To find the pressure that brings the volume per atom of HfCoSi (half-Heusler) to 15.08 Å³ (within 0.05 Å³), a series of PBEsol calculations was run in Quantum ESPRESSO. Runs are available only at 0, 3, 6 and 12 GPa.

The first run, at 0 GPa, gives 15.60 Å³.

At this stage the value is too high. Given that pressure lowers the volume per atom, 6 GPa is the setting to try. It returns 15.08 Å³. Since this is within tolerance, the search ends after two runs.